**Step by step: setting the mean nearest-neighbour distance of Sn3Te2S (P-3m1) with the strain along [0001] under uniaxial stress**

For Sn3Te2S (P-3m1), we want to find the strain along [0001] under uniaxial stress at which the mean nearest-neighbour distance comes to 3.0241 Å, within 0.0006 Å. We answer this with calculations using PBEsol in the unnamed plane-wave code. It helps to know from the start that runs are possible only at -2, -1, 0, +1 and +2 % and at no setting in between.

As a starting point we choose 0 %, and the calculation gives 3.0170 Å. Let us use what we know from physics. The current value is too low, and stretching a crystal usually moves its atoms apart. That points us toward +2 %, and the calculation gives 3.0238 Å. That result lies within the tolerance, and we can stop here. The search took two runs.